The task is to find the biaxial strain in the (010) plane at which Ti2NbVO8 (Immm) has a maximum atomic spin moment of 1.147 μB, within 0.004 μB, using PBEsol calculations in Quantum ESPRESSO. Here the choice is restricted: a run can be set up at -2.4, -1.6, -0.8 and 0 %, but nowhere else.

A first calculation is made at 0 %. It returns 1.196 μB. With the first run at a limit of the range and its value too high, the remaining candidates all lie on one side. Trying -0.8 % next gives 1.171 μB. By a linear estimate from the last two runs, the target lies near -1.57 %. The run at -1.6 %, the nearest setting available, gives 1.144 μB. That is within the tolerance, so the search ends after three runs.